### Picking a crystal by maximum zone-centre phonon frequency without LO shift among crystals of space group P-6m2

Task: among 11 crystals of space group P-6m2, find one with a maximum zone-centre phonon frequency without LO shift of 497.6 cm⁻¹, within 10.0 cm⁻¹. Each candidate is calculated separately with PET-OMAD-S in UPET.

Below, the known mean atomic mass of each candidate is listed:

| candidate | mean atomic mass (u) |
|---|---|
| PtRh3 | 126 |
| Al5Hg | 56 |
| KIn6Cu4 | 89 |
| V6GeSn | 62 |
| Al6RhIr | 57 |
| LuTaS2 | 105 |
| Ti2P4Te | 50 |
| V3MoN4 | 38 |
| ZrTaCu2 | 100 |
| Y2AuP3 | 78 |
| Zn3AlAs2P | 58 |

In earlier results for crystals of space group P-6m2, crystals with a higher mean atomic mass mostly show a lower maximum zone-centre phonon frequency without LO shift. That is the rule used here to select candidates.

The first candidate is Al5Hg, with a maximum zone-centre phonon frequency without LO shift of 300.0 cm⁻¹.

The result is too low, so the search moves to a lower mean atomic mass. For V3MoN4, with 38 u, the value is 674.9 cm⁻¹.

Taking a straight line through the last two points, the target falls at a mean atomic mass of about 47 u. Nearest among the rest is Ti2P4Te at 50 u, giving 494.2 cm⁻¹.

Here the search ends, since this is the crystal we wanted.